Among 13 crystals of two elements, I looked for one with a shear modulus of 105.1 GPa to within 4.0 GPa. The calculations were done with BLYP in SIESTA, one candidate at a time.

We already have the mean nearest-neighbour distance of each candidate from earlier calculations. I have listed them here:

| candidate | structure | mean nearest-neighbour distance (Å) |
|---|---|---|
| VIr | P4/mmm | 2.71 |
| ZrN | rock salt | 2.33 |
| WO3 | P6/mmm | 1.93 |
| InF3 | ReO3 type | 2.11 |
| YAu | CsCl type | 3.14 |
| MgF2 | fluorite | 2.18 |
| SrF2 | fluorite | 2.56 |
| CaF2 | fluorite | 2.41 |
| AlN | wurtzite | 1.92 |
| YF3 | ReO3 type | 2.20 |
| NbN | rock salt | 2.24 |
| NiSi | P2_13 | 2.43 |
| Si3N4 | I-43d | 1.78 |

The choice was guided by earlier results for crystals of two elements, where those with a larger mean nearest-neighbour distance mostly had a lower shear modulus. Starting with Si3N4, the result was 153.2 GPa. Too high, so the search moved to a larger mean nearest-neighbour distance. The next candidate, InF3 with 2.11 Å, gave 32.8 GPa. From the two latest results, a straight line suggests a mean nearest-neighbour distance of roughly 1.91 Å. Among the remaining candidates, AlN is closest with 1.92 Å. Its result was 127.2 GPa. The linear estimate from the last two results is a mean nearest-neighbour distance of about 1.96 Å. The remaining candidate nearest to that is WO3, at 1.93 Å, and it gave 108.6 GPa. Since that is close enough to 105.1 GPa, this crystal is the one the search was meant to find, and the search ends after four runs.